We look for a crystal with a formation energy of -1.1064 eV/atom, within 0.0500 eV/atom. There are 11 crystals of space group I-42d to choose from. Each candidate is calculated on its own, with SevenNet-0 in SevenNet. The table below shows the volume per atom for each candidate. These values come from earlier calculations.

| candidate | volume per atom (Å³) |
|---|---|
| MnCdTe2 | 34.1 |
| MnCdSe2 | 27.8 |
| HfSi2N4 | 10.6 |
| MgSnAs2 | 28.7 |
| GeSn3 | 26.5 |
| ZnBeO2 | 9.3 |
| ZnBeSe2 | 20.4 |
| CdSiP2 | 21.7 |
| CdSiBi2 | 34.9 |
| LiGaSe2 | 24.3 |
| ZnBeS2 | 17.1 |

This rule holds for crystals of space group I-42d in earlier results: if the volume per atom is larger, the formation energy is mostly higher too. It guides the search. The first candidate is CdSiBi2. The calculation gives 0.3096 eV/atom. The result is too high, so we go to a smaller volume per atom. The next candidate is ZnBeS2 (volume per atom 17.1 Å³). We get -0.9373 eV/atom. The value is above the target. So the next crystal should have a smaller volume per atom. HfSi2N4 has 10.6 Å³, and it gives -1.1871 eV/atom. The target was -1.1064 eV/atom. Based on the results and the rule behind the search, the volume per atom of the wanted crystal should lie between 10.6 Å³ and 17.1 Å³. No candidate left to try has a volume per atom there. The nearest value came from HfSi2N4: -1.1871 eV/atom.